Goal: find the pressure that brings the volume per atom of Ge3PbTe4 (R3m) to 28.97 Å³ within 0.10 Å³, using r2SCAN calculations in VASP. Only the following settings can be run: 0, 1, 2 and 3 GPa.

My first setting was 0 GPa, which gives 30.91 Å³. The value so far is too high. Since pressure lowers the volume per atom, I moved to 1 GPa, which gave 29.84 Å³. The straight line through the last two results meets the target at about 1.8 GPa. At 2 GPa, the closest setting, the result is 28.99 Å³. This value is acceptable, and I stopped the search.